The question is at which thickness of a film with (11-20) faces the band gap of HfSiC2 (P3m1) reaches 1.17 eV, within 0.03 eV. I answered it with PW91 calculations in GPAW. The crystal structures were relaxed with r2SCAN beforehand, and these calculations use those geometries. Runs are restricted to the following settings: 5, 6.7, 8.4 and 10.1 Å.

A first calculation at 5 Å returns 0.47 eV. The first result, taken at the outermost setting, was under the target. The search can only move one way from there, so 6.7 Å followed, giving 1.15 eV. That result is within the tolerance of the target, which ends the search.